## Tuning the minimum direct gap of CdZnS2 (P3m1) through the strain along [0001] under uniaxial stress

The task was to set the strain along [0001] under uniaxial stress so that CdZnS2 (P3m1) had a minimum direct gap of 1.474 eV, within 0.010 eV. Calculations with AM05 in SIESTA answered it. Runs were possible only at -1, 0, +1 and +2 %.

We started at 0 %. The result was 1.560 eV.

That was too high. One run did not show which way to go, so we tried +2 %. It gave 1.448 eV.

The target lay between the results at 0 % and +2 %. So we tried +1 %, between them. It gave 1.506 eV.

+1 % and +2 % were neighbouring settings. The target of 1.474 eV lay between their results. Neither result was within the tolerance. The closer one was +2 %, at 1.448 eV. A straight line between the two results reached the target at about +1.6 %.